### Searching among crystals of space group P3m1 for a given Fermi velocity

Using PBEsol in VASP, we calculate the Fermi velocity of one candidate after another from 14 crystals of space group P3m1 until one comes within 0.09 ×10⁵ m/s of 7.57 ×10⁵ m/s. Earlier calculations give the mean nearest-neighbour distance for every candidate, as set out in the following table.

| candidate | mean nearest-neighbour distance (Å) |
|---|---|
| AgRhRu2 | 2.61 |
| MgSiBi2 | 2.70 |
| AlCoIr2 | 2.51 |
| NiIr2Ru | 2.56 |
| Mn2PBr | 2.32 |
| GeSn2C | 2.33 |
| TiTaC | 2.14 |
| NiPt2Rh | 2.59 |
| NbCrGe | 2.53 |
| ZnSiSb2 | 2.58 |
| VMnSbAs | 2.52 |
| VWN2 | 1.89 |
| InAu2Pd | 2.76 |
| MnWAsP | 2.36 |

Among crystals of space group P3m1, a larger mean nearest-neighbour distance has mostly gone together with a higher Fermi velocity in earlier results, and this is used to choose among the candidates. Starting with VWN2, we obtain a Fermi velocity of 2.28 ×10⁵ m/s. Since the value falls short of the target, the next candidate should have a larger mean nearest-neighbour distance. This is InAu2Pd, at 2.76 Å, which yields 7.52 ×10⁵ m/s. That matches the target, 7.57 ×10⁵ m/s, and the search ends here.